Here the aim was a transverse speed of sound of 3.31 km/s, within 0.03 km/s, among 8 crystals of space group P-42_1m. Each candidate was calculated in turn at the MACE-MPA-0 level in MACE 0.3.16.

Known values of the mean atomic mass for all candidates are given in the following table.

```
candidate	mean atomic mass (u)
MgSb2O6	40.42
MgBi2O6	59.81
MgAs2O6	30.02
TiTaO4	48.80
HfVO4	48.90
TiNbO4	34.13
TiVO4	27.13
VSnO4	38.94
```

Among crystals of space group P-42_1m, a higher mean atomic mass has mostly gone with a lower transverse speed of sound in earlier results. The search was guided by this relation.

1. Starting with MgBi2O6, we obtain a transverse speed of sound of 2.50 km/s.
2. The result falls short of the target. Moving to a lower mean atomic mass, we calculated TiTaO4 (48.80 u) and obtained 3.30 km/s.

At 3.30 km/s, TiTaO4 satisfies the condition.